# Finding the pressure that gives TiO2 (anatase) a target shortest interatomic distance

We look for the pressure that brings the shortest interatomic distance of TiO2 (anatase) to 1.934 Å, allowing a deviation of 0.001 Å. Each run uses PBEsol in the unnamed code. Keep in mind that the crystal can be computed at -2, -1, 0, 0.3, 0.7, 1.5, 3, 5, 7.5 and 10 GPa only.

The search begins with a run at 0 GPa, which gives 1.928 Å.

It is known that pressure usually brings the atoms closer together. Since the value so far is too low, this points the search toward -1 GPa, and that setting gives 1.931 Å.

A straight line through the last two runs reaches the target at about -2.00 GPa. The nearest available setting is -2 GPa, which gives 1.934 Å.

This meets the target of 1.934 Å within the tolerance, and the search ends.